# Search over biaxial strain in the (100) plane for a target band gap of TiSiO4 (I4_1md)

Which biaxial strain in the (100) plane gives TiSiO4 (I4_1md) a band gap of 1.66 eV, within 0.01 eV? Runs with PBE in Quantum ESPRESSO 7.5 settle it. Runs can be done only at -1.5, -0.75, 0, +0.75 and +1.5 %.

The first run, at +1.5 %, gives 1.52 eV.

Since the first run, at an extreme setting, came out too low, the search can only move in one direction. +0.75 % is next and yields 1.56 eV.

The value moved toward the target without reaching it. Going further, to 0 %, gives 1.59 eV.

A straight line through the last two runs reaches the target near -1.75 %. The nearest available setting is -1.5 %, which gives 1.65 eV.

After four runs, the search ends at -1.5 % with 1.65 eV, which meets the target of 1.66 eV.